To find which of 13 cadmium-doped crystals has a substitution energy of 1.224 eV within 0.070 eV, I calculated the substitution energy for one candidate at a time with LDA in CP2K 2026.2.

Previous calculations have already provided the distance to the site's neighbours of all candidates, as shown here:

| candidate | crystal structure | defect | mean distance to neighbours (Å) |
|---|---|---|---|
| AlF3 | R-3c | Cd-doped, cell of 32 atoms | 2.089 |
| AlGaBiAs | R3m | Cd-doped, cell of 28 atoms | 2.706 |
| ZnCu2GeS4 | I-42m | Cd-doped, cell of 40 atoms | 2.492 |
| LaMgNi4 | F-43m | Cd-doped, cell of 24 atoms | 2.927 |
| GaInSb2 | P3m1 | Cd-doped, cell of 36 atoms | 2.731 |
| GaIn2SeS3 | P3m1 | Cd-doped, cell of 28 atoms | 2.668 |
| GaS | P6_3/mmc | Cd-doped, −2.25% biaxial strain in the (0001) plane, cell of 32 atoms | 2.465 |
| BiIO | P4/nmm | Cd-doped, cell of 24 atoms | 2.339 |
| GaTe | P6_3/mmc | Cd-doped, cell of 32 atoms | 2.690 |
| ZnIn2Se4 | I-4 | Cd-doped, cell of 35 atoms | 2.610 |
| GaInSbP | P3m1 | Cd-doped, cell of 36 atoms | 2.639 |
| AlAgTe2 | I-42d | Cd-doped, cell of 32 atoms | 2.766 |
| AlGa2SbAs2 | P3m1 | Cd-doped, cell of 24 atoms | 2.603 |

Among cadmium-doped crystals, a larger distance to the site's neighbours has mostly gone together with a lower substitution energy in earlier results, and we can use that to pick candidates. I started with Cd-doped GaInSb2, which gives 0.427 eV. To bring the value up, the next candidate needs a smaller distance to the site's neighbours. That is Cd-doped GaIn2SeS3, with 2.668 Å, which gives −0.609 eV. Contrary to the rule of thumb, Cd-doped GaIn2SeS3 ends up further from the target, so other things besides the distance to the site's neighbours matter. We are below the target, so I chose Cd-doped ZnCu2GeS4, which has a smaller distance to the site's neighbours (2.492 Å). The calculation gives 0.597 eV. Fitting a straight line to the last two results gives a distance to the site's neighbours of about 2.400 Å. The remaining candidate closest to that is Cd-doped BiIO (2.339 Å), and it comes out at 1.207 eV. So this crystal is the one, found after four runs.